Which value of the share of Zn replaced by Ca brings Hf4Zn3SnO12 (Im-3) to the wanted volume per atom

My goal was a volume per atom of 12.92 Å³ for Hf4Zn3SnO12 (Im-3), within 0.06 Å³, by adjusting the share of Zn replaced by Ca. I did the calculations in SevenNet at the SevenNet-l3i5 level. Of all the settings, only 0, 33.3, 66.7 and 100 % are open to me for runs.

The first calculation was at 100 %. It came out at 13.32 Å³. The value from my first run was too high, and that run had used the last setting available in that direction. That left one side only, so I tried 33.3 % and got 12.55 Å³. The last two runs, joined by a straight line, point to about 65 %. I went with 66.7 %, the closest I could do, which gave 12.90 Å³. This meets the target of 12.92 Å³ within the tolerance, and I ended the search after three runs.